### ZrTiSe4 (single layer): adjusting the share of Se replaced by Te to obtain a set lattice parameter a

Using PET-OMAD-S in UPET, we searched for the share of Se replaced by Te at which the lattice parameter a of ZrTiSe4 (single layer) came to 3.6383 Å, within 0.0080 Å. We were able to run the calculations at 0, 12.5, 50, 75 and 100 % and at no other settings.

The first run, at 100 %, gave 3.7666 Å. The value from the first run was too high, and that run had been made at one end of the range of settings. This left only settings on one side, and of these 75 % was run next, giving 3.7040 Å. From a straight line through the two most recent runs, the target lay at about 49 %. The next run was made at 50 %, the nearest available setting, and gave 3.6374 Å. Since this lay within the tolerance, no further runs were needed, and three runs had been made in total.